We want a transverse strain of -0.20 % for CaBr2 (Pnnm), within 0.04 %. The setting to change is the strain along [010] under uniaxial stress. All runs are PBE calculations in SIESTA 5.4.2. We can only run the calculation at -1, -0.5, +0.5 and +1 %. No other settings are available.

At -1 %, the first run gives 0.45 %.
With the value too high, and knowing that a crystal that is stretched in one direction usually shrinks across it, we choose +0.5 %. This run gives -0.21 %.
It is within the tolerance. So two runs were enough to reach the target.
Between the runs, the exact value -0.20 % lies at about +0.477 %.